The task was to find a crystal with an effective hole mass of 0.22 mₑ, within 0.03 mₑ, among 9 crystals of space group R3m. Calculations used TPSS in VASP, one crystal after another. Earlier calculations gave the band gap of each candidate. The table lists them.

<table>
<tr><th>candidate</th><th>band gap (eV)</th></tr>
<tr><td>AlInP2</td><td>1.4</td></tr>
<tr><td>ScAlO3</td><td>2.7</td></tr>
<tr><td>GeC</td><td>1.9</td></tr>
<tr><td>GaAlP2</td><td>1.7</td></tr>
<tr><td>AlPN2</td><td>0.4</td></tr>
<tr><td>Al2SbAs</td><td>0.6</td></tr>
<tr><td>AlBiO3</td><td>2.4</td></tr>
<tr><td>SnC</td><td>0.6</td></tr>
<tr><td>SiC</td><td>1.9</td></tr>
</table>

Earlier results for crystals of space group R3m showed a pattern. Those with a larger band gap mostly had a larger effective hole mass. This guided the choice.

The search began with SiC, which gave 0.61 mₑ.

That was too high. So a crystal with a smaller band gap came next: AlInP2, with 1.4 eV. It gave 0.26 mₑ.

The result was above the target. We chose Al2SbAs, whose band gap was smaller at 0.6 eV. It gave 0.21 mₑ.

This was the one. It met the target of 0.22 mₑ, and the search ended after three runs.